Calculations with optB88-vdW in SIESTA 5.4.2 are used to find the strain along [001] under uniaxial stress at which SrTiO3 (cubic perovskite) has a mean nearest-neighbour distance of 2.104 Å, to within 0.001 Å. Calculations are available for -3, -2, -1 and 0 % only.

Starting at 0 %, a value of 2.128 Å is obtained.

So far the value is too high. -1 % is tried next, since stretching a crystal usually moves its atoms apart. It gives 2.120 Å.

A linear estimate from the last two runs places the target at about -3.0 %, so the nearest available setting, -3 %, is used. It gives 2.104 Å.

The target of 2.104 Å is met within the tolerance, and the search is stopped.